We look for the strain along [100] under uniaxial stress that brings the effective hole mass of La3NbO7 (Cmcm) to 2.14 mₑ, to within 0.02 mₑ, calculating with LDA in VASP 6.6.1. Calculations were possible only at -2.4, -1.2, 0, +1.2 and +2.4 %.

Starting with 0 %, we get 2.06 mₑ. This is too low, but a single point does not show the direction, so we make a second run at +1.2 %. The result is 1.98 mₑ. A linear estimate from the last two runs puts the target near -1.2 %, so we run at -1.2 %, the closest setting available, and get 2.15 mₑ. With this result inside the tolerance, we can stop the search.